Searching crystals of space group Cm for a chosen effective hole mass

Among 13 crystals of space group Cm, we search for one whose effective hole mass equals 0.20 mₑ to within 0.03 mₑ. Each candidate is calculated in turn with r2SCAN+rVV10 in VASP. All calculations start from crystal structures that were first relaxed with r2SCAN+D3(BJ).

Earlier calculations provide the band gap for all of the candidates, summarised in the table that follows.

| candidate | band gap (eV) |
|---|---|
| BiSb3Te2Se4 | 0.6 |
| Bi2As4Te8Se | 0.5 |
| Be2Br3Cl | 6.1 |
| Al4Se3S | 1.5 |
| Ga2In4TeSe5 | 0.7 |
| W4TeSe4S3 | 1.0 |
| WSeS | 1.1 |
| ZrHfSe3S | 0.7 |
| Mo4Se3S5 | 0.9 |
| Bi2Sb4Te8Se | 0.5 |
| Ga4Se3S | 1.5 |
| W2SeS3 | 1.1 |
| GaB4As2N3 | 0.9 |

Earlier results give a useful pointer here: among crystals of space group Cm, those with a larger band gap tend, in most cases, to have a larger effective hole mass as well. We begin with Ga4Se3S, for which the calculation gives 0.35 mₑ. This is too high, so a crystal with a smaller band gap is chosen next: WSeS, with a band gap of 1.1 eV. It gives 0.74 mₑ. Contrary to the expected tendency, WSeS lies further from the target. The band gap alone does not decide the outcome, and we continue. Being above the target, this result leads us to Bi2As4Te8Se, which has a smaller band gap of 0.5 eV. The calculation returns 0.21 mₑ. This crystal is therefore the one being looked for, and the search stops.